Which biaxial strain in the (001) plane gives Y5Ni2Bi (I4/mcm) a volume per atom of 24.15 Å³? The tolerance is 0.04 Å³. Runs with PBEsol in VASP settle this. Runs are available only at the following settings: -2.4, -1.2, 0, +1.2 and +2.4 %.

The search starts at 0 %. The value there is 24.07 Å³. It is known that stretching a crystal usually gives it more volume. The value reached so far is too low. The next run therefore uses +2.4 %. Its result is 24.49 Å³.

Between 0 % and +2.4 % the value passes the target. The setting +1.2 % is tried next. It yields 24.26 Å³. The results for 0 % and +1.2 % straddle 24.15 Å³. The two settings are neighbours, so no setting lies between them. Neither result is close enough. The closest setting is 0 %, with a value of 24.07 Å³. The target would be reached at about +0.5 % on a straight line.